Finding a given minimum direct gap among crystals that contain caesium

Search among 14 crystals that contain caesium for a minimum direct gap of 2.5 eV (tolerance 0.2 eV). Each candidate run separately, HSE06@PBE in GPAW 26.7.0. Before the runs, all structures had been relaxed with PBE. Candidates with their known mean atomic mass:

```
candidate	mean atomic mass (u)
CsMgBr3 (P6_3/mmc)	79.39
Cs2Te (P6_3/mmc)	131.14
CsNaPb2F6 (R3)	68.43
CsPbI3 (I4/mcm)	144.16
Cs2IF (R-3m)	102.93
Cs2BrF (P4/mmm)	91.18
Cs3Na2Cl5 (P4/mmm)	62.20
CsCl (rock salt)	84.18
CsTlAs2F12 (P-1)	44.69
CsRbZrCl6 (F-43m)	58.03
CsF (rock salt)	75.95
Cs2BrCl (R-3m)	95.29
CsPbF3 (I4/mcm)	79.42
Cs2Pb2I3Cl3 (P-4m2)	116.73
```

The choice of candidates relies on earlier results for crystals that contain caesium, in which a higher mean atomic mass has mostly come with a smaller minimum direct gap. CsTlAs2F12 first. Result 6.5 eV. Above target, so higher mean atomic mass next: Cs2IF, mean atomic mass 102.93 u, gives 4.5 eV. Too high, so the search moves to a higher mean atomic mass. CsPbI3, with 144.16 u, gives 2.0 eV. Linear estimate: mean atomic mass about 135.91 u. Closest remaining candidate Cs2Te (131.14 u): 2.4 eV. This crystal fits. No further candidates checked.